NbB2 (P6/mmm): pressure required for a specified mean nearest-neighbour distance

This search looks for the pressure that brings the mean nearest-neighbour distance of NbB2 (P6/mmm) to 1.9866 Å, to within 0.0010 Å, using rSCAN calculations in VASP. The workflow accepts 0, 2.5, 5 and 10 GPa as settings and no others.

The search starts at 0 GPa, where the result is 2.0062 Å. 2.5 GPa is chosen next because the value is too high and pressure usually brings the atoms closer together. The calculation returns 2.0009 Å.

Drawing a straight line through the last two results puts the target near 9.2 GPa. The next run uses 10 GPa and gives 1.9861 Å. That lies within the tolerance, which ends the search.